## Searching crystals of three elements for a target minimum direct gap

Our goal is a minimum direct gap of 0.69 eV, within 0.10 eV, among 10 crystals of three elements. We run MS1 in VASP 6.6.1 on one candidate at a time. Structure relaxation was done beforehand, using HSE06.

We already know the mean atomic mass of all candidates. Here it is:

| candidate | structure | mean atomic mass (u) |
|---|---|---|
| SiGe6O8 | F-43m | 39.46 |
| GaCuTe2 | I-42d | 97.12 |
| GaCuS2 | I-42d | 49.35 |
| Sc5GaN6 | C2/m | 31.55 |
| Sc2GeTe4 | I-4m2 | 96.13 |
| Pb5Te3Se2 | R-3m | 157.67 |
| SiPb6O8 | F-43m | 93.29 |
| LaCuO2 | R-3m | 58.61 |
| Al2AsP | Pmn2_1 | 39.96 |
| LaTaO4 | Pbca | 63.98 |

For crystals of three elements, earlier results suggest that the mean atomic mass and the minimum direct gap move in opposite directions: a higher mean atomic mass mostly means a smaller minimum direct gap. The choice of candidate follows this rule.

The search begins with GaCuS2. Its minimum direct gap is 1.16 eV.

We are above the target. The next crystal, LaTaO4, has a higher mean atomic mass (63.98 u) and gives 2.95 eV.

The result for LaTaO4 breaks the rule of thumb, a reminder that the mean atomic mass is not the only factor. The search continues. We are above the target. The next crystal, Pb5Te3Se2, has a higher mean atomic mass (157.67 u) and gives 0.64 eV.

This is the one we were looking for, found after three runs.